Target: a density of 8.0 g/cm³ within 0.4 g/cm³, among 9 crystals that contain tungsten. Each candidate is calculated in turn with PBE in ABINIT 10.8.3. Known mean atomic mass of the candidates:

| candidate | mean atomic mass (u) |
|---|---|
| WMoO6 (Fm-3m) | 46.97 |
| TiW3 (Ama2) | 149.85 |
| W3Mo (Ama2) | 161.87 |
| WC (WC type) | 97.93 |
| WO2 (rutile) | 71.95 |
| Nb3W2Mo (P3m1) | 123.72 |
| PtIrRuW (Pmm2) | 168.05 |
| WO3 (ReO3 type) | 57.96 |
| ZrW2 (cubic Laves) | 152.97 |

For crystals that contain tungsten, earlier results link a higher mean atomic mass mostly to a higher density. The search uses this to choose candidates.

The first candidate is W3Mo, with a density of 16.5 g/cm³.

This is too high, so a crystal with a lower mean atomic mass comes next: WO2, with 71.95 u. It gives 10.6 g/cm³.

The result is too high, so WMoO6 follows, with a lower mean atomic mass of 46.97 u. It yields 5.6 g/cm³.

By a straight line through the last two results, the target lies at a mean atomic mass of about 58.96 u. WO3 (57.96 u) is nearest and yields 6.9 g/cm³.

Search ended without a match after four runs. From the results and the search rule, the wanted crystal should have a mean atomic mass between 57.96 u and 71.95 u, but no untried candidate falls in that range. Closest result: WO3, at 6.9 g/cm³.